The density of SiGeSn2O8 (Cmmm) is to be brought to 5.674 g/cm³, with a tolerance of 0.020 g/cm³, by varying the biaxial strain in the (001) plane. All values are obtained from PBE calculations in VASP. Only a limited set of settings is available for the calculations, namely 0, +1.5, +3 and +4.5 %.

A first run is made at 0 %, and a value of 6.043 g/cm³ is obtained. It is known that stretching a crystal usually lowers its density. With the current value too high, the setting is therefore moved to +3 %, and 5.800 g/cm³ is obtained. From a linear estimate based on the last two results, the target should be reached near +4.6 %. The run is therefore made at +4.5 %, the closest setting available, and 5.678 g/cm³ is obtained. The result agrees with the target within the tolerance, so the search is stopped after three runs.